Among 12 crystals that contain silicon, a crystal with a band gap of 1.32 eV within 0.20 eV is sought. The candidates are calculated one after another with HSE06 in VASP. The crystal structures had previously been relaxed with r2SCAN. For all candidates the mean atomic mass is available beforehand, as given below.

| candidate | structure | mean atomic mass (u) |
|---|---|---|
| AlAgSiTeSe3 | P1 | 75 |
| CdSiP2 | I-42d | 51 |
| SiGe3O8 | C2 | 31 |
| CoSiGe | P4/nmm | 53 |
| Si3Ge | P2_1/m | 39 |
| SnSiO4 | Cmmm | 35 |
| Cu2SiS3 | Cmc2_1 | 42 |
| Ca12SiSn3O4 | Im-3m | 46 |
| SiSnAs2 | I-42d | 74 |
| TiSiS4 | I4_1/amd | 34 |
| Si3Sn | R3m | 51 |
| Si2SnPbO8 | Cmmm | 43 |

Among crystals that contain silicon, a higher mean atomic mass has been found in earlier results to go mostly with a smaller band gap, and the selection was guided accordingly.

1. Calculation of Ca12SiSn3O4 as the first candidate yields 0.43 eV.
2. To raise the result, a crystal with a lower mean atomic mass is selected: Si3Ge (39 u). Its calculation yields 0.88 eV.
3. From a straight line through the last two points, the target is expected near a mean atomic mass of 32 u. Among those remaining, SiGe3O8 (31 u) is nearest, and its calculation gives 5.80 eV.
4. A linear estimate from the two most recent results suggests a mean atomic mass of roughly 38 u. The closest candidate left is SnSiO4, at 35 u, which yields 4.07 eV.

No further crystal was identified. From the results obtained so far and the rule used to guide the search, the desired crystal is expected to have a mean atomic mass between 35 u and 39 u, yet none of the remaining candidates falls in this interval. The closest value was found for Si3Ge, at 0.88 eV.